## Search for the share of Ca replaced by Mg that gives CaCN2 (R-3m) a target heat capacity at 300 K

At which share of Ca replaced by Mg does CaCN2 (R-3m) have a heat capacity at 300 K of 16.78 J/(K·mol of atoms)? A deviation of up to 0.04 J/(K·mol of atoms) is accepted. The search uses PBEsol calculations run in VASP. Runs are possible only at the following settings: 0, 33.3, 66.7 and 100 %.

At 33.3 %, the first run gives 17.00 J/(K·mol of atoms). The result lies above the target. The direction of change is not yet known. A second run follows at 66.7 %. It gives 16.75 J/(K·mol of atoms).

This value is within the tolerance around the target of 16.78 J/(K·mol of atoms). The search is complete after two runs. An exact 16.78 J/(K·mol of atoms) would follow at roughly 62.7 %, by interpolation between runs.